The question here is which of 8 crystals of space group R-3 that contain oxygen has a mean nearest-neighbour distance of 1.92 Å, within 0.02 Å. The mean nearest-neighbour distance is calculated with r2SCAN-L in VASP, for one candidate at a time.

The candidates are listed below together with their mean atomic mass, which is known already.

| candidate | mean atomic mass (u) |
|---|---|
| Ba2LaTaO6 | 69.05 |
| ZnSnO3 | 46.42 |
| ZnSiO3 | 28.29 |
| RbAlC2O6 | 23.25 |
| KAlC2O6 | 18.61 |
| LiAlC2O6 | 15.39 |
| CsAlC2O6 | 27.99 |
| ZnGeO3 | 37.20 |

Earlier results for crystals of space group R-3 that contain oxygen show that those with a higher mean atomic mass mostly have a larger mean nearest-neighbour distance as well, and this guides the choice among the candidates.

1. Taking CsAlC2O6 as the first candidate, we obtain a mean nearest-neighbour distance of 1.53 Å.
2. Since the result falls short of the target, we turn to a higher mean atomic mass and take ZnSnO3, with 46.42 u, which gives 2.04 Å.
3. A linear estimate through the last two points gives a mean atomic mass of about 42.08 u for the target. The remaining candidate closest to this is ZnGeO3, with 37.20 u, and the calculation gives 1.91 Å.

The value lies within the tolerance, so this is the crystal the search was meant to find.